## Identifying a crystal with a specified mean nearest-neighbour distance among crystals of space group Pmmm

We looked for a mean nearest-neighbour distance of 2.0598 Å, within 0.0300 Å, among 14 crystals of space group Pmmm. One candidate at a time was calculated with PBEsol in SIESTA 5.4.2. The mean atomic mass of each candidate is already known and is listed below.

```
candidate   mean atomic mass (u)
Zr3GeO8                       40
TiNbGe2                       72
Hf3SiO8                       58
MnFeNiPd                      69
Zn4Ni2PdPt                    85
BaSrHfTiO6                    55
ScTaH2                        57
CoNiW2                       121
HfTi3C2N2                     47
ScVH2                         24
CsLaSi4                       64
TaNbW2                       160
ScNbH2                        35
Ni3Pt                         93
```

In earlier results for crystals of space group Pmmm, crystals whose mean atomic mass is higher mostly have a larger mean nearest-neighbour distance. We rely on this trend when selecting candidates.

For the first candidate, CsLaSi4, the mean nearest-neighbour distance came out as 2.7091 Å.

The last result exceeded the target. We therefore moved to a lower mean atomic mass and calculated ScNbH2 (35 u), obtaining 1.9339 Å.

A linear estimate from the last two results places the target near a mean atomic mass of 40 u. The closest remaining candidate is Zr3GeO8 (40 u), which gave 2.0312 Å.

It is therefore the crystal that was looked for. The search required three runs.